Finding the biaxial strain in the (0001) plane that gives BiFeO3 (R3c) a chosen minimum optical phonon frequency

The question here is at which biaxial strain in the (0001) plane the minimum optical phonon frequency of BiFeO3 (R3c) reaches 98.75 cm⁻¹, within 0.40 cm⁻¹. We answer it with PBEsol calculations in the unnamed code. The list of possible settings is short: -3, -2, -1 and 0 %. Nothing outside that list can be run.

A first run at -1 % gives 93.19 cm⁻¹. The value is below the target, and one point doesn't show us the direction. A second run at -3 % gives 98.64 cm⁻¹. That is within the tolerance of the target, so the search ends here.